The aim is to find, among 9 crystals that contain platinum, a crystal whose elastic constant C12 is 157 GPa to within 2 GPa. The elastic constant C12 was computed with LDA in Quantum ESPRESSO, one candidate at a time.

For each candidate, the formation energy is already known from earlier calculations, as listed below.

```
candidate	structure	formation energy (eV/atom)
PtWMo2	P4/mmm	-0.10
Ta2PtW	P4/mmm	-0.29
ZrPtGe	half-Heusler	-1.05
ScPt	CsCl type	-1.23
HfPtGe	half-Heusler	-1.02
PtIrSi	half-Heusler	-0.70
CoPtSi	half-Heusler	-0.58
PtRhSi	half-Heusler	-0.83
Ti2PtW	P4/mmm	-0.58
```

The choice is guided by earlier results for crystals that contain platinum: those with a higher formation energy mostly also have a higher elastic constant C12.

1. The search begins with ZrPtGe. Its elastic constant C12 is 135 GPa.
2. This is below the target, so we turned to PtRhSi, whose formation energy of −0.83 eV/atom is higher. Its result is 145 GPa.
3. The value lies below the target. A crystal with a higher formation energy is therefore next: PtIrSi, whose formation energy is −0.70 eV/atom. It gives 157 GPa.

This crystal is the one we were looking for, and the search ends here.